We have 9 crystals that contain aluminium, and we want to find one with a volume per atom of 16.69 Å³, within 0.60 Å³. The volume per atom is calculated with MACE-MPA-0 in MACE, one candidate at a time.

Before we start, it helps to look at the known mean atomic mass of each candidate, listed below.

```
candidate    structure  mean atomic mass (u)
AlGaIn3As5          Cm                 81.58
Al2BN3              Cm                 17.80
Al2GaInS6        P-3m1                 43.09
AlGaInP3          P3m1                 50.74
Al2Ga2PN3         Amm2                 33.30
AlB5N6            P3m1                 13.76
ScAlIn2N4         P4mm                 44.70
AlCu              Cmmm                 45.26
Al5NiPt2Ru2       P4mm                 78.59
```

When we choose among the candidates, a pattern from earlier results helps. In crystals that contain aluminium, those with a higher mean atomic mass mostly also have a larger volume per atom.

We start with AlB5N6, whose volume per atom comes out as 6.65 Å³.

Too low. So the next pick has a higher mean atomic mass. AlCu, with 45.26 u, gives 13.83 Å³.

From a straight line through the two most recent results, we aim for a mean atomic mass of about 57.81 u. The nearest candidate left is AlGaInP3, at 50.74 u, and the calculation gives 22.70 Å³.

Here the search stops without a result. If we follow the rule that guided it and look at the values gathered so far, the mean atomic mass we are after should be between 45.26 u and 50.74 u. No untried candidate sits inside those bounds. Of all the crystals we computed in three runs, AlCu came closest, with a value of 13.83 Å³.